A target band gap among crystals that contain nitrogen

The task: find one of 11 crystals that contain nitrogen whose band gap is 2.32 eV, within 0.20 eV. We calculate candidates one by one with G0W0@PBEsol in VASP 6.6.1. The geometries are those relaxed with rev-vdW-DF2, not with the method used for the values.

The table gives the known mean atomic mass of each candidate.

| candidate | structure | mean atomic mass (u) |
|---|---|---|
| GaN | P6_3/mmc | 41.9 |
| BN | P6_3/mmc | 12.4 |
| AlB3N4 | Pm | 14.4 |
| BN | P-6m2 | 12.4 |
| B2PN | Pmm2 | 16.7 |
| Al2B2PN3 | Pmm2 | 18.6 |
| BN | wurtzite | 12.4 |
| BN | zinc blende | 12.4 |
| AlN | P6_3/mmc | 20.5 |
| BN | NiAs type | 12.4 |
| AlBN2 | P3m1 | 16.5 |

For crystals that contain nitrogen, earlier results link the two properties: when the mean atomic mass is higher, the band gap is mostly smaller. We choose candidates with this in mind.

1. AlBN2 goes first. It gives 3.05 eV.
2. The result lies above the target. The next candidate needs a higher mean atomic mass. We take AlN (20.5 u) and get 3.26 eV.
3. The rule of thumb fails for AlN. Its value moves the wrong way. The mean atomic mass explains only part of the trend. The search continues. We need a lower value, so we move to a higher mean atomic mass. GaN has 41.9 u and gives 2.42 eV.

This crystal meets the target. No further calculation is needed.